The task is to find the strain along [0001] under uniaxial stress at which BaAlSiH (P3m1) has a band gap of 0.994 eV, within 0.004 eV. I use G0W0@PBE in ABINIT 10.8.3 for the calculations. I took crystal structures that had already been relaxed with PBEsol. For this exercise, runs are possible at -2.4, -1.6, -0.8 and 0 % only.

I begin with −1.6 %, which yields 1.020 eV. I am above the target and do not yet know in which direction to go. At −2.4 % I get 0.994 eV. That is within the tolerance, which ends the search.